**On finding a specified density among crystals that contain magnesium**

This section searches 13 crystals that contain magnesium for a density of 9.0 g/cm³ within 0.1 g/cm³, calculating one candidate at a time with WC in SIESTA 5.4.2.

The table below gives the known mean atomic mass of every candidate.

| candidate | structure | mean atomic mass (u) |
|---|---|---|
| Mg3BeO4 | I-42m | 18 |
| Mg2SnO4 | spinel | 33 |
| Mg2TiSiO6 | Cm | 22 |
| CaMg2As2 | P-3m1 | 48 |
| MgSnN2 | R-3m | 43 |
| MgAlSi | P4/nmm | 26 |
| Mg3Zn5O8 | Pm | 33 |
| MgZnSiO4 | Cm | 26 |
| Mg2PtPb | P6_3/mmc | 113 |
| Mg2Ge5SnO8 | Pm | 41 |
| MgIn2As | Cm | 82 |
| Mg3Hg2SeS4 | R3m | 68 |
| MgZnO2 | P-4m2 | 30 |

The selection relies on a trend found earlier for crystals that contain magnesium: a higher mean atomic mass mostly accompanies a higher density.

The first calculation, for Mg2SnO4, yields a density of 4.8 g/cm³. This is too low, so a crystal with a higher mean atomic mass is taken next: MgIn2As, with a mean atomic mass of 82 u. It gives 5.6 g/cm³. The result falls short of the target. The next candidate is therefore Mg2PtPb, whose mean atomic mass is higher at 113 u. Its result is 9.0 g/cm³. The crystal thus meets the target of 9.0 g/cm³, and no further candidate is examined.